**The biaxial strain in the (11-20) plane at which TiNb2MoN4 (P3m1) reaches the wanted in-plane stress**

The question was which biaxial strain in the (11-20) plane brings the in-plane stress of TiNb2MoN4 (P3m1) to −2.750 GPa, give or take 0.600 GPa. I answered it with PET-MAD-S 1.6 runs in UPET 0.3.1. Keep in mind that the settings are limited to -1, -0.5, +0.5 and +1 %.

The first run, at +0.5 %, gave 2.796 GPa. The value is too high. From physics, more stretching needs more tensile stress. So the next run uses −1 %. The result is −5.639 GPa.

A straight line through the two latest results hits the target near −0.49 %. The nearest setting is −0.5 %, and there the result was −2.773 GPa. This lies within the tolerance of the target. The search took three runs.